### Screening crystals that contain aluminium for a target density

Among 12 crystals that contain aluminium, the aim is a density of 2.9 g/cm³ within 0.2 g/cm³. Candidates are calculated one after another with r2SCAN+rVV10 in VASP 6.6.1.

For each candidate, the table gives the known mean atomic mass.

```
candidate          mean atomic mass (u)
AlBSb2 (P-6m2)                       70
Al2GaP3 (Imm2)                       36
LiAl2Pt (Heusler)                    64
AlSbAsP (R3m)                        64
Al2Ru (I4/mmm)                       52
InAlN2 (P3m1)                        42
TiAl2W (P4/mmm)                      71
AlW3 (Immm)                         145
Al3AsP2 (P3m1)                       36
BaMgAl3 (I-4m2)                      49
AlInBi2 (P-4m2)                     140
Al2Ge2S5 (P-3m1)                     40
```

For crystals that contain aluminium, earlier results point to a trend: a higher mean atomic mass mostly comes with a higher density. The choice of candidates follows it.

1. A first calculation, for InAlN2, yields a density of 5.5 g/cm³.
2. Since the result is too high, the next candidate has a lower mean atomic mass. Al3AsP2, with 36 u, gives 2.9 g/cm³.

Since the result falls within the tolerance of the target, this crystal is the answer and the search ends.